# Band gap of crystals that contain gallium: selection of a candidate

This section searches 10 crystals that contain gallium for a band gap of 0.6 eV, with a tolerance of 0.1 eV. The band gap of each candidate is computed in turn with GPAW at the TASK level. The geometries were taken from earlier relaxations with PBE.

The table lists the mean atomic mass of the candidates, which is already available.

| candidate | mean atomic mass (u) |
|---|---|
| GaInAsP (P-4m2) | 73 |
| ScGaO3 (P6_3/mmc) | 33 |
| GaIn3N4 (P-43m) | 59 |
| AlGaIn2As2P2 (Pm) | 67 |
| GaAlN2 (P-4m2) | 31 |
| GaInAs2 (P-4m2) | 84 |
| Ga4As3P (P-43m) | 67 |
| GaInSbP (Pmm2) | 84 |
| GaAl3As4 (Pm) | 56 |
| AlGa2InP4 (P-42m) | 51 |

Among crystals that contain gallium, a higher mean atomic mass has mostly gone together with a smaller band gap in earlier results, and the choice was made accordingly.

For the first candidate, Ga4As3P, the result is 1.6 eV.

Because the result is too high, GaInAs2 is calculated next, as its mean atomic mass of 84 u is higher. It gives 0.6 eV.

This crystal is therefore the one that was looked for.